The question is which of 13 films with (001) faces has an electron affinity of 3.257 eV, within 0.100 eV. We calculate the electron affinity one candidate at a time, with HSE06@PBE in GPAW 26.7.0. Before these calculations, the structures had been relaxed with a different method, PBEsol.

For each candidate the band gap is known from earlier calculations, and the values are as follows.

| candidate | crystal structure | film | band gap (eV) |
|---|---|---|---|
| Na3AsS4(001) | I-43m | 17.5 Å | 2.69 |
| Sn2PbSe3(001) | – | 9 Å, Sn at the surface | 0.64 |
| C(001) | Ia-3 | 8.9 Å, H-capped | 3.24 |
| NaF(001) | rock salt | 9.3 Å | 7.73 |
| Ba2ZrO4(001) | I4/mmm | 6.7 Å | 3.99 |
| Na3Li2Cl5(001) | – | 14 Å, Li at the surface | 6.26 |
| NaZnF3(001) | Pnma | 8.1 Å | 6.12 |
| SiGe(001) | C2/m | 6.7 Å, H-capped | 2.20 |
| Zn2Te3O8(001) | C2/c | 17.3 Å | 4.82 |
| GaN(001) | rock salt | 12.7 Å | 1.19 |
| LuNbO4(001) | P2/c | 5.2 Å | 5.98 |
| NaH(001) | rock salt | 21.6 Å | 4.10 |
| Zr3Sn2O10(001) | – | 8 Å, Sn at the surface | 3.26 |

For films with (001) faces, earlier results suggest that where the band gap is larger, the electron affinity is mostly smaller. That points us toward the next candidate.

We start with Na3Li2Cl5(001), which gives 1.898 eV. That is too low, so we turn to a crystal with a smaller band gap: NaH(001), whose band gap is 4.10 eV. It gives 0.819 eV. Contrary to the rule of thumb, NaH(001) took us further from the target. The band gap alone does not decide the outcome, and we carry on. We are below the target, so we move to a smaller band gap and take GaN(001) (1.19 eV). The result is 4.174 eV. The straight line through the two most recent results meets the target at a band gap near 1.99 eV. So SiGe(001) is next, at 2.20 eV, and it gives 3.199 eV. The search is complete after four runs, since this crystal meets the requirement.